At what share of As replaced by P does the lattice parameter b of Al2SbAs (R3m) come to 4.2031 Å, within 0.0060 Å? Calculations with SevenNet-l3i5 in SevenNet 0.13.0 answer this. The available settings are limited to 0, 33.3, 66.7 and 100 %.

The first run, at 0 %, gives 4.2362 Å. The first run already used a setting at one end of the range, and its result came out too high. That leaves only the settings on one side, so the next run uses 66.7 %, which gives 4.1640 Å.

The last two runs, joined by a straight line, put the target at roughly 31 %. At 33.3 %, the closest setting to that, the result is 4.2015 Å. This run hits the target. At 33.3 % the value is 4.2015 Å, and we needed three runs to get there.